We require a crystal, from 13 films with (11-20) faces, whose ionisation energy is 7.601 eV (tolerance 0.070 eV). Each candidate is calculated in turn with the unnamed code at the PBE level.

Values of band gap from earlier calculations are available for all candidates and are given here.

```
candidate           crystal structure                   film  band gap (eV)
CdTe(11-20)                  wurtzite                 14.0 Å            1.3
In2BSb2P(11-20)                  P3m1                  4.2 Å            1.1
AlGaAsN(11-20)                   P3m1                  5.4 Å            0.5
Mg2Hg2SeS3(11-20)                 R3m                 10.5 Å            1.4
Al2Ga2Sb3As(11-20)                R3m                  8.7 Å            0.8
ScInO3(11-20)                     R3c                  5.5 Å            1.9
AlGa2In2Sb5(11-20)                R3m                  6.8 Å            0.2
AlGa2AsP2(11-20)                 P3m1                  3.9 Å            1.9
Zn2Cd2Te3Se(11-20)                R3m                  4.4 Å            2.0
Ga2SbP(11-20)                     R3m                  6.2 Å            0.2
Ge2Sn(11-20)                    P-3m1        6.4 Å, H-capped            0.8
KYF4(11-20)                         –  8 Å, K at the surface            6.4
InN(11-20)                   wurtzite                  9.0 Å            0.4
```

In films with (11-20) faces, earlier calculations show the ionisation energy tending to be higher when the band gap is larger. Candidates are chosen with this in mind.

We began with Ga2SbP(11-20), which gives 4.912 eV. Next comes KYF4(11-20), chosen for its larger band gap of 6.4 eV because the last result was too low, and it yields 7.629 eV. This crystal meets the requirement, and no further candidates need checking.